## The biaxial strain in the (001) plane at which Li2CuSb (F-43m) reaches the target volume per atom

This search looks for the biaxial strain in the (001) plane at which the volume per atom of Li2CuSb (F-43m) equals 15.174 Å³, with a tolerance of 0.020 Å³. The calculations are done with PBEsol in VASP. The accessible settings are limited to -1, 0, +1 and +2 %.

The first run, at 0 %, gives 15.289 Å³. The value so far is too high. Since stretching a crystal usually gives it more volume, the next setting is −1 %. It gives 15.162 Å³. This is within the tolerance, and the search ends. Exactly 15.174 Å³ would correspond, by interpolation, to about −0.91 %.